### Tuning the mean nearest-neighbour distance of Al2Ga2BP5 (R3m) by strain along [11-20] under uniaxial stress

The aim is to determine at which strain along [11-20] under uniaxial stress the mean nearest-neighbour distance of Al2Ga2BP5 (R3m) reaches 2.249 Å, within 0.001 Å. This is addressed with calculations at the PBE level in VASP 6.6.1. Calculations are available only at -4.5, -3, -1.5 and 0 %.

The search begins at 0 %, where the result is 2.258 Å. The value obtained so far is too high. Since stretching a crystal usually moves its atoms apart, the next setting is -1.5 %, which gives 2.249 Å. This is within the tolerance of the target, and the search ends here.